The aim here is to find the biaxial strain in the (100) plane at which the density of Sb2Se3 (Pnma) reaches 5.90 g/cm³, to within 0.01 g/cm³. This was done with calculations using HSE06+D3 in VASP 6.6.1. Only a fixed set of settings was available for the calculations, namely -3, -2, -1 and 0 %, so the answer has to be one of these.

A first run was made at 0 %, and the result is 5.78 g/cm³. It is known that stretching a crystal usually lowers its density. As the result up to this point was too low, this pointed towards -2 %, which gave 5.87 g/cm³.

A linear estimate based on the last two runs gives about -2.7 %. The nearest available setting is -3 %, and there the result is 5.90 g/cm³. As this falls within the tolerance, no further runs were needed.